Finding the biaxial strain in the (001) plane that gives ZnAl2P2I2 (C2) the in-plane stress we want

Our task is to find the biaxial strain in the (001) plane at which ZnAl2P2I2 (C2) has an in-plane stress of -1.269 GPa, within 0.200 GPa. We shall do this by running PBE calculations in VASP. Runs are possible at -2, -1, +1 and +2 %, and at no other settings in between or beyond these.

Starting at -2 %, we obtain -1.556 GPa. So far the value is too low. Since more stretching needs more tensile stress, the next setting to try is +1 %, which gives 0.746 GPa.

The target lies between the results at -2 % and +1 %, so we try -1 %, which lies between them. It gives -0.769 GPa. So no available setting is close enough. The target of -1.269 GPa lies between the results of the neighbouring settings -2 % and -1 %, both outside the tolerance. We report -2 % as the closest, with -1.556 GPa, and note that a straight line between the two results reaches the target at about -1.6 %.

For reference, here are all of the runs from this example, in the order we made them.

```
strain (%)  in-plane stress (GPa)
-2                         -1.556
1                           0.746
-1                         -0.769
```